I searched for the share of Pd replaced by Pt that gave Pd (fcc) a volume per atom of 15.400 Å³ within 0.020 Å³, calculating each setting with r2SCAN in GPAW 26.7.0. The calculations could only be run at 0, 25, 50, 75 and 100 %.

The starting point was 0 %, and the run there gave 15.043 Å³. The result from the first run, made at an end setting, was too low. Because no setting existed past that end, the search could only continue in one direction, and 50 % gave 15.170 Å³. The last step had gone the right way but not far enough, so the next run was at 100 %, further on. It gave 15.399 Å³. Since that was close enough to 15.400 Å³, no further runs were needed.